## Matching a given effective electron mass among crystals of space group Cm

Which of 10 crystals of space group Cm has an effective electron mass of 0.34 mₑ, within 0.01 mₑ? To answer this, the effective electron mass is computed for each candidate in turn, with PBE in ABINIT 10.8.3. The table below lists the minimum direct gap of each candidate as obtained in earlier calculations.

```
candidate    minimum direct gap (eV)
ScAlInN3                       1.932
AlGa7As5P3                     0.737
Ga2B3P2N3                      1.850
YAl4GaN6                       2.917
AlGa2InS6                      1.112
ScAl4GaN6                      3.422
MgCd7Te5Se3                    0.596
Al2Ga2AsP3                     1.230
Sc2AlGaO6                      2.800
AlGa3AsP3                      1.303
```

For crystals of space group Cm, a larger minimum direct gap has in earlier results usually been accompanied by a larger effective electron mass. The next candidate was selected accordingly. MgCd7Te5Se3 is calculated first and gives 0.07 mₑ. The result lies below the target, so Sc2AlGaO6, whose minimum direct gap is larger at 2.800 eV, is calculated next. It yields 0.54 mₑ. The straight line through the two latest results indicates a minimum direct gap of about 1.862 eV. Among those left, Ga2B3P2N3, at 1.850 eV, is nearest. It yields 0.41 mₑ. From the last two results, a linear estimate gives a minimum direct gap of roughly 1.338 eV. The nearest remaining candidate, AlGa3AsP3, has 1.303 eV and gives 0.12 mₑ. The search ended without a result. On the evidence of the computed values and the rule that guided the selection, the sought crystal would have a minimum direct gap between 1.303 eV and 1.850 eV, but none of the remaining untried candidates falls within that range. The closest value obtained was that of Ga2B3P2N3, at 0.41 mₑ.